**Finding the thickness of a film with (001) faces that gives CsCl (rock salt) a chosen band gap**

Calculations with PBEsol in GPAW are used to find the thickness of a film with (001) faces at which the band gap of CsCl (rock salt) comes to 4.531 eV, within 0.010 eV. The choice is limited to 3.4, 6.9, 10.3 and 13.8 Å, since these are the only settings at which runs can be made.

A first run is made at 6.9 Å. It gives 4.731 eV. The value is above the target, and a single run does not show which way to go. A second run at 13.8 Å gives 4.734 eV. That step was in the wrong direction. The next run is at 3.4 Å, on the opposite side, and yields 4.525 eV. This meets the target of 4.531 eV within the tolerance, and no further runs are needed.